# Pressure and the lattice parameter a of YSc2Ga3N6 (P3m1): locating a target value

We want the lattice parameter a of YSc2Ga3N6 (P3m1) to be 3.122 Å, within 0.002 Å. The question is which pressure gives this. Calculations with PBEsol in VASP answer it. Calculations are available only at 0, 3, 6 and 9 GPa.

First, a run at 0 GPa. This gives 3.152 Å. We have a value that is too high. It is known that pressure usually shortens the lattice parameters. This points to 6 GPa as the next setting. That run gives 3.123 Å. This meets the target of 3.122 Å within the tolerance. The search took two runs.